Calculations with AM05 in Quantum ESPRESSO, one candidate at a time, are to find which of 14 crystals that contain iron has a density of states near the Fermi level of 0.45 states/eV per atom within 0.04 states/eV per atom. The calculations start from structures relaxed earlier with PBE.

Already known for each candidate is the mean atomic mass, listed as follows.

```
candidate           mean atomic mass (u)
Fe2Ni3Pt2 (I4/mmm)                 96.85
FeNi (R-3m)                        57.27
FeCoB2 (Pmn2_1)                    34.10
FeNi (CsCl type)                   57.27
FeCo (CsCl type)                   57.39
MnFe2 (Fmmm)                       55.54
LiScFe2O4 (P4/mmm)                 28.45
Fe3Pt (Cu3Au type)                 90.65
MnFePt6 (P4/mmm)                  160.16
Fe2Pd3Pt2 (I4/mmm)                117.30
Sr2FeNiO6 (P4/mmm)                 38.58
Fe3CoB4 (Imm2)                     33.71
FePt (CsCl type)                  125.46
Fe2CoPd (P4/mmm)                   69.26
```

Since earlier results for crystals that contain iron mostly pair a higher mean atomic mass with a higher density of states near the Fermi level, the search is steered accordingly. Starting with FeNi (CsCl type), the result is 1.67 states/eV per atom. Since the result is too high, LiScFe2O4 is taken next, with its lower mean atomic mass of 28.45 u. It gives 0.43 states/eV per atom. This crystal is therefore the one sought, found after two runs.